Find, with G0W0@PBE in VASP, the biaxial strain in the (001) plane that gives Na3ClO (Pm-3m) a band gap of 4.06 eV within 0.01 eV. The geometries come from an earlier relaxation with r2SCAN. The available settings are 0, +0.5, +1 and +1.5 %, and no others.

The first run, at 0 %, gives 4.16 eV. Since the first run, at an end setting, already gave a value that is too high, only one side is left. Next: +1 %, giving 4.05 eV. This matches 4.06 eV within the tolerance. The search ends after two runs.